# Search for the pressure that yields a target band gap in AlInO3 (R3c)

This search addresses the pressure at which AlInO3 (R3c) attains a band gap of 3.79 eV (tolerance 0.02 eV), using GPAW at the HSE06@PBE level. Prior to these calculations, all structures were relaxed with PBE. The accessible settings were limited to 0, 5, 10 and 15 GPa, and no intermediate values were considered.

An initial run at 15 GPa yields 4.12 eV.
The value from the first run at an extreme setting was found to be too high, which left settings on one side only. 5 GPa was taken next and gave 3.93 eV.
The target is estimated at roughly -2.4 GPa by a straight line through the last two points. The calculation is performed at the nearest available setting, 0 GPa, giving 3.80 eV.
The result falls within the tolerance, and the search was terminated at this point.

A complete list of the runs, in order of execution, is provided in the following table.

```
pressure (GPa),band gap (eV)
15,4.12
5,3.93
0,3.80
```